The transverse speed of sound of TiNiGe (half-Heusler) as a function of share of Ti replaced by Zr

The aim is the share of Ti replaced by Zr that brings the transverse speed of sound of TiNiGe (half-Heusler) to 3.46 km/s within 0.01 km/s. The calculations use r2SCAN in the unnamed plane-wave code. Calculations are available only at 0, 25, 50, 75 and 100 %.

We begin at 50 %, which gives 3.58 km/s. The value is too high. One run cannot indicate the direction, so we add a second run at 25 %, which gives 3.65 km/s. A straight line through the two most recent points meets the target near 93 %. The run at 100 %, the nearest possible setting, yields 3.46 km/s. The result meets the target of 3.46 km/s within the tolerance, ending the search after three runs.

In order of execution, the runs are as follows.

| share replaced (%) | transverse speed of sound (km/s) |
|---|---|
| 50 | 3.58 |
| 25 | 3.65 |
| 100 | 3.46 |